### Searching crystals that contain scandium for a given effective hole mass

We have 13 crystals that contain scandium and want the one whose effective hole mass is 0.36 mₑ, give or take 0.05 mₑ. Using SCAN in VASP, we compute the effective hole mass candidate by candidate. For the structures, we relied on a prior relaxation with r2SCAN.

The table lists the band gap of each candidate, as known from earlier calculations.

\begin{tabular}{lr}
\hline
candidate & band gap (eV) \\
\hline
Y2Sc2GaN5 (C2/m) & 0.9 \\
ScInO3 (R-3c) & 2.5 \\
LaScB2Te6 (R-3) & 1.1 \\
ScHf2TaO8 (I-4) & 4.2 \\
KScHf2O6 (Amm2) & 3.9 \\
Y2Sc2InN5 (C2/m) & 1.2 \\
Sc2AlGaO6 (P-6m2) & 3.8 \\
ScAlO3 (R3c) & 5.2 \\
Sc2Si2O7 (C2/m) & 4.9 \\
Sc3Al3Ga2N8 (Cm) & 1.9 \\
YSc2N3 (P2\_1/m) & 0.4 \\
YScAl4N6 (Cm) & 1.8 \\
Y2Sc3Al3N8 (Cm) & 1.3 \\
\hline
\end{tabular}

Earlier results for crystals that contain scandium show that those with a larger band gap mostly have a larger effective hole mass. We use this to guide the choice.

1. The first candidate, Sc3Al3Ga2N8, comes out at 0.48 mₑ.
2. Too high, so we move to a smaller band gap and try Y2Sc3Al3N8 (1.3 eV), which gives 1.03 mₑ.
3. Y2Sc3Al3N8 does not follow the rule of thumb, as its result lies further from the target. So the band gap alone does not settle it, and we continue. Since the result is above the target, we pick YSc2N3, with a smaller band gap of 0.4 eV. Result: 0.36 mₑ.

That matches 0.36 mₑ within the tolerance, so this crystal is our answer.